Finding the pressure that gives VCoSe4 (Cmmm) a chosen lattice parameter b

The question here is at which pressure the lattice parameter b of VCoSe4 (Cmmm) reaches 7.8579 Å, within 0.0100 Å. We answer it with LDA calculations in VASP 6.6.1. The settings we can run are 0, 2.5, 5, 7.5 and 10 GPa, and those are the only ones available to us.

We begin at 0 GPa, which gives 8.0134 Å. The result is too high. It helps to recall that pressure usually shortens the lattice parameters. Following that, we try 2.5 GPa, which gives 7.9555 Å. A straight line through the last two runs reaches the target at about 6.7 GPa. The nearest setting we can use is 7.5 GPa, and it gives 7.8603 Å. That is within the tolerance of the target, so the search ends here.